Among 10 elemental crystals, one with a longitudinal speed of sound of 3.4 km/s (tolerance 0.1 km/s) is sought. Each candidate is calculated in turn at the PET-OMAD-S level in UPET 0.3.1. Values of mean nearest-neighbour distance for each candidate, from earlier calculations, are listed below.

```
candidate  structure  mean nearest-neighbour distance (Å)
P               R-3m                               2.3031
Au          P6_3/mmc                               2.8650
Sn           diamond                               2.8272
Pd               hcp                               2.7194
Re               hcp                               2.7306
Ti            P6/mmm                               2.6696
Sb               bcc                               3.2299
Ga              Cmce                               2.4827
Fe               fcc                               2.4069
Pd               fcc                               2.7393
```

The selection uses a trend from earlier results for elemental crystals: where the mean nearest-neighbour distance is larger, the longitudinal speed of sound is mostly lower. Fe is calculated first and gives 7.7 km/s. Above target. Next is Sb, with a larger mean nearest-neighbour distance (3.2299 Å). Result: 3.4 km/s. The result matches the target, which identifies this crystal as the one sought and ends the search.